Question: which of these 13 crystals that contain tantalum reaches a density of states near the Fermi level of 0.39 states/eV per atom, within 0.02 states/eV per atom? I answer it by calculating candidates one by one with LDA in SIESTA 5.4.2.

The table below shows the volume per atom for every candidate, taken from earlier calculations.

```json
[
  {"candidate": "TaSi", "structure": "Cmmm", "volume per atom (Å³)": 15.1},
  {"candidate": "TaPd", "structure": "P4/nmm", "volume per atom (Å³)": 15.7},
  {"candidate": "Ta2Ag", "structure": "CdI2 type", "volume per atom (Å³)": 17.0},
  {"candidate": "TaGe", "structure": "zinc blende", "volume per atom (Å³)": 23.4},
  {"candidate": "BaNaTa2O6", "structure": "P4/mmm", "volume per atom (Å³)": 12.6},
  {"candidate": "HfTa", "structure": "R-3m", "volume per atom (Å³)": 19.0},
  {"candidate": "Ta3VSi4", "structure": "Pmm2", "volume per atom (Å³)": 14.7},
  {"candidate": "TaSeS", "structure": "P6_3mc", "volume per atom (Å³)": 19.6},
  {"candidate": "Ta3Mo5", "structure": "Pmmm", "volume per atom (Å³)": 15.8},
  {"candidate": "TiTa2Si6", "structure": "C222", "volume per atom (Å³)": 13.9},
  {"candidate": "TaNbS5", "structure": "I4mm", "volume per atom (Å³)": 32.9},
  {"candidate": "TaVSe5", "structure": "I4mm", "volume per atom (Å³)": 35.7},
  {"candidate": "HfTaN2", "structure": "P-6m2", "volume per atom (Å³)": 10.6}
]
```

Among crystals that contain tantalum, a larger volume per atom has mostly gone with a higher density of states near the Fermi level in earlier results, and this guides my choice.

1. I begin with TaSeS and get a density of states near the Fermi level of 0.81 states/eV per atom.
2. Too high. I move to a smaller volume per atom and choose HfTaN2 (10.6 Å³), which gives 0.31 states/eV per atom.
3. A straight line through the last two results puts the target at a volume per atom of about 12.0 Å³. Of the crystals left, BaNaTa2O6 comes nearest (12.6 Å³), and it gives 0.16 states/eV per atom.
4. The value for BaNaTa2O6 moved the wrong way. The volume per atom is clearly not the only thing that counts, and I continue. To bring the value up I need a larger volume per atom, so I calculate HfTa (19.0 Å³) and find 1.32 states/eV per atom.
5. A linear estimate from the last two results gives a volume per atom of about 13.9 Å³. The closest remaining candidate is TiTa2Si6 (13.9 Å³), which yields 0.23 states/eV per atom.
6. I draw a straight line through the last two results. It meets the target at a volume per atom near 14.6 Å³, so I take Ta3VSi4, with 14.7 Å³, and get 0.40 states/eV per atom.

That matches the target of 0.39 states/eV per atom within the tolerance, so I stop here.